Candidates: 13 crystals that contain sulfur. The minimum direct gap of each is calculated in turn with PBE+D3(BJ) in VASP 6.6.1 until one reaches 0.425 eV within 0.050 eV.

Mean nearest-neighbour distance for each candidate, from earlier calculations:

```
candidate    structure  mean nearest-neighbour distance (Å)
SnS2             I-42d                               2.4217
Al2SeS             R3m                               2.3817
Ga3In5Se5S3         Pm                               2.5062
Mo2SeS3           Imm2                               2.4188
GaInS2          P6_3mc                               2.4411
Zr2SeS3             Cm                               2.5439
TiSn2Se2S4       P-3m1                               2.5647
PtSnSe2S2         P2/m                               2.4783
ZrTiSeS5            Pm                               2.3373
Sn2SeS3         Pmc2_1                               2.6057
In8Se7S           P3m1                               2.6461
Sn4Se5S3          P3m1                               2.7484
WMoTe3S             Cm                               2.5625
```

Within crystals that contain sulfur, earlier results link a larger mean nearest-neighbour distance to a smaller minimum direct gap in most cases. The selection relies on this. First run: TiSn2Se2S4, giving 0.279 eV. To raise the value, a crystal with a smaller mean nearest-neighbour distance is taken: Zr2SeS3, at 2.5439 Å. Its result is 0.436 eV. This is the crystal sought, and the search ends.